Here I try to find, out of 11 crystals of space group P4/mmm, one whose mean nearest-neighbour distance is 1.9250 Å within 0.0300 Å. Each candidate is calculated separately with MACE-MPA-0 in MACE 0.3.16.

Below, the candidates are listed with their known mean atomic mass.

| candidate | mean atomic mass (u) |
|---|---|
| HfNbPb2O6 | 78.18 |
| YScAl2O6 | 28.38 |
| TiNbAl6 | 37.83 |
| MoTeO6 | 39.94 |
| Fe2CoNi4Pd | 63.98 |
| Hf2CN | 95.75 |
| Co2AgMo | 80.42 |
| TiCo2Ag | 68.40 |
| CaTi3O6 | 27.97 |
| Pb4Te2SeS | 149.38 |
| ZnNi3Ru2 | 73.93 |

Among crystals of space group P4/mmm, those with a higher mean atomic mass have mostly shown a larger mean nearest-neighbour distance in earlier results. I relied on this when selecting candidates. The first candidate is HfNbPb2O6, with a mean nearest-neighbour distance of 2.2307 Å. The result is too high. I move to a lower mean atomic mass and try MoTeO6 (39.94 u), which gives 1.9152 Å. So this crystal is the one I was looking for, found after two runs.